### Search among crystals of two elements for a target effective electron mass

The aim is to find, among 13 crystals of two elements, one with an effective electron mass of 0.7 mₑ, within 0.1 mₑ. Candidates are calculated one after the other with PBE in ABINIT. The structures used here come from a prior relaxation with PBEsol.

Each candidate has a minimum direct gap from earlier calculations. These are listed below.

| candidate | structure | minimum direct gap (eV) |
|---|---|---|
| GaP | zinc blende | 1.9 |
| ZnS | zinc blende | 2.2 |
| CdS | zinc blende | 1.1 |
| AlN | wurtzite | 4.2 |
| SnO2 | C2/c | 1.2 |
| SiO2 | P3_221 | 6.1 |
| BN | wurtzite | 8.3 |
| SiO2 | C2/c | 5.7 |
| HfO2 | Pca2_1 | 4.7 |
| SiC | R3m | 3.3 |
| In2O3 | R-3c | 1.2 |
| Si3N4 | P31c | 4.8 |
| TiO2 | Fd-3m | 3.3 |

The search is guided by earlier results for crystals of two elements, in which a larger minimum direct gap mostly came with a larger effective electron mass.

For SnO2, the first candidate, the effective electron mass is 0.3 mₑ.

The value is too low. The candidate SiC has a larger minimum direct gap, 3.3 eV, and its result is 0.3 mₑ.

Too low. A crystal with a larger minimum direct gap is chosen, Si3N4 (4.8 eV), and gives 0.7 mₑ.

This matches 0.7 mₑ within the tolerance. The search ends here.